The question addressed here is what biaxial strain in the (001) plane gives CeO2 (fluorite) a mean nearest-neighbour distance of 2.375 Å, allowing a deviation of 0.001 Å. It is answered by calculations with optB88-vdW in CP2K. The setting may take the values -2.4, -1.6, -0.8 and 0 % and no others.

Starting at 0 %, the calculation returns 2.384 Å. The result up to this point is too high. Given that stretching a crystal usually moves its atoms apart, the setting −0.8 % is taken next, and it gives 2.375 Å. The tolerance is satisfied with this run, which concludes the search after two runs.